Using the unnamed code with PBE, runs at several settings were made to find the uniaxial strain along x at which the volume per atom of PbSe (rock salt) is 30.46 Å³, within 0.04 Å³. Only the settings -1.19, 0, +1 and +1.42 % were available for the runs.

At +1 %, the first calculation gives 30.35 Å³. It is known that stretching a crystal usually gives it more volume. As the current value was too low, this pointed towards +1.42 %, and that run returned 30.47 Å³. That is within the tolerance, so this run concluded the search.